At which biaxial strain in the (0001) plane does the mean nearest-neighbour distance of AlBiO3 (R3m) come to 1.925 Å, within 0.001 Å? We answer this with PET-MAD-S 1.6 runs in UPET 0.3.1. The setup allows runs at -3, -2, -1 and 0 % and at no other settings.

We start at 0 % and get 1.940 Å. The value so far is too high. Since stretching a crystal usually moves its atoms apart, the next run moves to -1 %, which gives 1.935 Å. We fit a straight line to the last two runs, which hits the target near -3.0 %. The run at -3 %, closest to that, gives 1.925 Å. The value is close enough to 1.925 Å, so the search closes after three runs.